Calculations with HSE06@PBE in GPAW determine the pressure that brings the band gap of SrCaSn2O6 (P4/mmm) to 3.636 eV within 0.030 eV. The structures used had been relaxed with PBEsol. Runs are possible only at 0, 1.5, 3 and 6 GPa.

At 0 GPa: 3.384 eV. With the value from the extreme setting too low, the search moves inward to 3 GPa, which gives 3.640 eV. That matches 3.636 eV within tolerance, and the search stops here, after two runs.